Finding the biaxial strain in the (001) plane at which Si5Pb3 (Pmm2) reaches a target density

Calculations with PBEsol in the unnamed code are used to find the biaxial strain in the (001) plane at which the density of Si5Pb3 (Pmm2) equals 5.911 g/cm³ to within 0.009 g/cm³. Only the settings -2, -1, 0, +1 and +2 % were available for the runs.

With 0 % as the first setting, the result is 5.956 g/cm³. It is known that stretching a crystal usually lowers its density. With the present value too high, the next run therefore uses +2 %, which yields 5.868 g/cm³.

According to a linear estimate from the last two runs, the target lies near +1.0 %. The closest available setting, +1 %, gives 5.911 g/cm³. The tolerance is satisfied at this point, which concludes the search.